### Y2Br3N (Ibam): finding the pressure that gives the wanted mean nearest-neighbour distance

The task is to find the pressure that brings the mean nearest-neighbour distance of Y2Br3N (Ibam) to 2.5715 Å, within 0.0020 Å. Calculations with r2SCAN in VASP answer it. At present the workflow accepts just the settings 0, 1.5, 3 and 4.5 GPa.

The first run, at 0 GPa, gives 2.5843 Å. The result so far is too high. Since pressure usually brings the atoms closer together, the search moves to 1.5 GPa, which gives 2.5710 Å.

That meets the tolerance, and the search for 2.5715 Å ends here. An interpolation between the runs puts the exact value of 2.5715 Å at about 1.44 GPa.